This section searches 8 crystals that contain tantalum for a volume per atom of 13.68 Å³, within 0.60 Å³. Calculations are done individually with the unnamed code, using PBE. For all candidates the mean atomic mass is available in advance:

```
candidate           mean atomic mass (u)
TaAu2Mo2 (P6/mmm)                    153
Ta5N (I4/mmm)                        153
TaN (NiAs type)                       97
Ta2PtS4 (P4/mmm)                      98
Ta3Mo (I4/mmm)                       160
TaMo2C3 (P6_3/mmc)                    68
LiTa2O5 (P-62m)                       56
BaTa2 (fluorite)                     166
```

For crystals that contain tantalum, earlier results indicate that a higher mean atomic mass mostly goes with a larger volume per atom. The next candidate is chosen on this basis.

First run: Ta5N, with a volume per atom of 15.99 Å³.

The result exceeds the target. The next candidate has a lower mean atomic mass: Ta2PtS4 (98 u), which gives 31.18 Å³.

Ta2PtS4 moved the result away from the target. The mean atomic mass is evidently an incomplete guide, and the search continues. Since the value is above the target, LiTa2O5 is chosen next for its lower mean atomic mass of 56 u. It yields 14.08 Å³.

This meets the target of 13.68 Å³, so the search ends with this crystal after three runs.